Finding a wanted density among crystals that contain nitrogen

Among 9 crystals that contain nitrogen, one is sought whose density equals 14.43 g/cm³ within 0.50 g/cm³. Each candidate is calculated in turn with PBEsol+D3(BJ) in the unnamed code. Each candidate's mean atomic mass is known beforehand and appears in the following table.

```
candidate          mean atomic mass (u)
Si3N4 (P-43m)                     20.04
TaN (rock salt)                   97.48
HfN (NiAs type)                   96.25
TaN (CsCl type)                   97.48
TaN (P-62m)                       97.48
AlN (zinc blende)                 20.49
BN (P6_3/mmc)                     12.41
GaN (zinc blende)                 41.87
BN (zinc blende)                  12.41
```

Earlier results for crystals that contain nitrogen show that those with a higher mean atomic mass mostly have a higher density. This guides the choice of candidates. The search begins with TaN (rock salt), and the calculation gives 15.78 g/cm³. The value exceeds the target. The next choice is HfN, which has a lower mean atomic mass of 96.25 u, and the calculation gives 14.28 g/cm³. This is close enough to the target of 14.43 g/cm³, and the search among the crystals ends here.